## Picking one of the crystals that contain arsenic by its density

Here is our question. Which of 9 crystals that contain arsenic has a density of 5.0 g/cm³, within 0.1 g/cm³? We calculate the density for one candidate at a time, using HSE12 in VASP. The mean atomic mass does not need to be calculated. The table below gives it for every candidate.

| candidate | structure | mean atomic mass (u) |
|---|---|---|
| MgSiAs2 | I-42d | 51 |
| MgGeSbAs | I2_12_12_1 | 73 |
| Al2GaCd3As3Se3 | Cm | 77 |
| AlCdAsSe | R3m | 73 |
| MgSnAs2 | I-42d | 73 |
| MgGeAsP | I2_12_12_1 | 51 |
| GaCdAsSe | R3m | 84 |
| Mg2SiSnAs4 | I-4 | 62 |
| Mg2Ge2SbAs2P | C2 | 62 |

The mean atomic mass is a good guide here. For crystals that contain arsenic, earlier results show that a higher mean atomic mass mostly means a higher density. We choose candidates with this in mind.

Our first choice is MgSnAs2. For it we obtain 4.4 g/cm³. This falls short of the target. Next we look for a higher mean atomic mass. We take GaCdAsSe, whose mean atomic mass is 84 u. It yields 5.5 g/cm³. By a straight line through the last two points, the target lies near 79 u in mean atomic mass. Al2GaCd3As3Se3 (77 u) is nearest and gives 5.0 g/cm³. This is the crystal we were looking for. The search stops here.